We search 14 crystals that contain indium for one with a minimum direct gap of 1.101 eV, within 0.100 eV, computing candidates one by one with HSE06@PBE in GPAW 26.7.0. Geometries were relaxed with PBE+D3(BJ) before the runs reported here. Below, every candidate appears with its known mean atomic mass.

| candidate | structure | mean atomic mass (u) |
|---|---|---|
| GaIn3Te4 | Cm | 115.57 |
| In8TeSe6S | R3m | 97.00 |
| InSbI3Cl3 | P3 | 90.45 |
| GaIn2Se3 | Cm | 89.38 |
| InAgCl4 | C2/m | 60.75 |
| Ga2In6Se5S3 | P3m1 | 82.46 |
| Al3InB4N8 | Pmm2 | 21.94 |
| GaInTe2 | P6_3mc | 109.94 |
| AlGaIn2Te2Se2 | Pm | 92.44 |
| Al2InBN4 | Amm2 | 29.45 |
| InB5N6 | R32 | 21.08 |
| GaIn3Te4 | P3m1 | 115.57 |
| InSbS3 | R3m | 66.55 |
| Ga2In2TeSe3 | Pm | 91.70 |

For crystals that contain indium, earlier results mostly pair a higher mean atomic mass with a smaller minimum direct gap. Candidates are picked with this in mind.

For Ga2In2TeSe3, the first candidate, the result is 0.870 eV. With the result too low, we turn to Ga2In6Se5S3, which has a lower mean atomic mass (82.46 u). Result: 1.095 eV. That matches the target of 1.101 eV, and the search among crystals stops here.